Target: elastic constant C33 of 144 GPa for Zn2SeS (P3m1), within 1 GPa. Setting to vary: biaxial strain in the (0001) plane. Calculations with PBEsol in Quantum ESPRESSO. Settings are limited to -1.5, -1, -0.5 and 0 %. Other values cannot be run.

First calculation at 0 % gives 137 GPa.

The first run used the setting at one end of the range. Its value was too low. Only settings on one side are left, so -1 % is next. It gives 144 GPa. This is within the tolerance of the target. The search ends.